The aim is to find the share of Al replaced by Sc at which the Poisson's ratio of AlN (wurtzite) reaches 0.3136, within 0.0020. Calculations with PBEsol in Quantum ESPRESSO are used to answer this. Only the settings 0, 25, 50, 75 and 100 % were available for the runs.

Starting from 25 %, the first result is 0.3048. This is too low, and a single run does not show which direction to go, so a second run is made at 75 %. It gives 0.3137. This meets the target of 0.3136 within the tolerance, so the search stops after two runs.